We search for the biaxial strain in the (0001) plane that brings the band gap of Ga3InSe2S2 (P3m1) to 2.68 eV, with a tolerance of 0.02 eV. Each run uses PBE0 in VASP 6.6.1. Before the calculations, each structure was relaxed using PBE+D3(BJ). The calculations can be set up for the following settings and no others: -2.25, -1.5, -0.75 and 0 %.

At 0 %, the first calculation yields 2.50 eV.

The first result, taken at an end of the range, was too low. This leaves only one direction open. Running with -1.5 % gives 2.75 eV.

The linear estimate from the last two runs is about -1.08 %. We use the closest setting, -0.75 %, and get 2.68 eV.

This falls within the tolerance. The search is complete after three runs.